Which of 14 films with (11-20) faces that contain selenium had an ionisation energy of 5.82 eV, to within 0.05 eV, was determined by calculating one candidate at a time with PBEsol in GPAW 26.7.0.

The following table gives the band gap of the candidates, as found in earlier calculations.

| candidate | crystal structure | film | band gap (eV) |
|---|---|---|---|
| CdPbSeS(11-20) | R3m | 6.3 Å | 1.58 |
| Ge2TeSe(11-20) | R3m | 4.1 Å | 0.52 |
| CdHgSeS(11-20) | – | 8 Å, Se at the surface | 1.33 |
| ZnHgTeSe(11-20) | R3m | 6.4 Å | 1.21 |
| InAgSeS(11-20) | R3m | 7.7 Å | 1.08 |
| MgZnSe2(11-20) | R3m | 6.1 Å | 2.27 |
| CdPbSe2(11-20) | R-3m | 8.3 Å | 0.98 |
| Zn4SeS3(11-20) | P3m1 | 9.6 Å | 2.32 |
| Mn2SeS(11-20) | P3m1 | 4.0 Å | 0.20 |
| MgHgSe2(11-20) | R3m | 6.4 Å | 1.44 |
| CdPbTeSe(11-20) | R3m | 6.4 Å | 1.58 |
| GeSn2Te2Se(11-20) | P3m1 | 8.5 Å | 0.53 |
| ScInSe3(11-20) | P6_3/mmc | 4.3 Å | 1.50 |
| Zn3TeSeS(11-20) | P3m1 | 6.0 Å | 1.84 |

Earlier results for films with (11-20) faces that contain selenium had shown that those with a larger band gap mostly had a higher ionisation energy. This guided the choice of candidates.

The first candidate was MgHgSe2(11-20), with an ionisation energy of 5.63 eV.

This was too low, so a crystal with a larger band gap came next: CdPbTeSe(11-20), with 1.58 eV. It gave 4.96 eV.

Against the rule of thumb, the result for CdPbTeSe(11-20) lay further from the target than before. The band gap thus did not account for everything, and the search proceeded. Since the value was below the target, the search moved to a larger band gap with Zn4SeS3(11-20), at 2.32 eV, which gave 5.97 eV.

A linear estimate through the last two results suggested a band gap near 2.21 eV. The nearest remaining candidate, MgZnSe2(11-20) at 2.27 eV, yielded 5.83 eV.

This crystal was the one sought, and no further candidates were examined.